# Screening crystals that contain yttrium by band gap

We look for a crystal with a band gap of 1.311 eV, within 0.080 eV. There are 11 crystals that contain yttrium to choose from. Each candidate is calculated on its own, with SCAN in VASP 6.6.1. Before these calculations, the structures were relaxed with a different method, PBEsol. Below is the mean atomic mass of each candidate. These values are already known.

| candidate | mean atomic mass (u) |
|---|---|
| YSc2InN4 (C2/m) | 44 |
| Y2Re4GeSnC2 (Amm2) | 114 |
| YSc3AlInN6 (Pmm2) | 37 |
| YAl2GaO6 (Cm) | 31 |
| YScGaN3 (Cm) | 41 |
| Y3InN4 (I4/mmm) | 55 |
| YInMoSnS8 (I-4m2) | 56 |
| YSc3Al3In2N9 (P31m) | 37 |
| YSc3In3N7 (R3m) | 48 |
| YNi (Pnma) | 74 |
| YGaN2 (R-3m) | 47 |

For crystals that contain yttrium, earlier results show that a higher mean atomic mass mostly goes with a smaller band gap. We use this to pick the next candidate.

First we calculate YSc3Al3In2N9. Its band gap is 2.023 eV.

The result is too high, so we go to a higher mean atomic mass. The next candidate is Y3InN4 (mean atomic mass 55 u). We get 1.315 eV.

This value is close enough to 1.311 eV. We have found our crystal.